# A search over pressure for a chosen volume per atom of TiO2 (I4_1/amd)

Calculations with PBE in SIESTA were used to determine at which pressure the volume per atom of TiO2 (I4_1/amd) came to 11.562 Å³, within 0.020 Å³. Runs were possible at 0, 2, 4 and 6 GPa and at no intermediate or further settings.

The search began at 0 GPa, which gave 11.712 Å³. Because pressure lowers the volume per atom, and the value obtained so far was too high, the appropriate next setting was 4 GPa. It gave 11.433 Å³.

A straight line through the last two runs reached the target at about 2.2 GPa. The nearest available setting was 2 GPa, which gave 11.569 Å³. That value was close enough to 11.562 Å³, and no further runs were made. In total the search took three runs.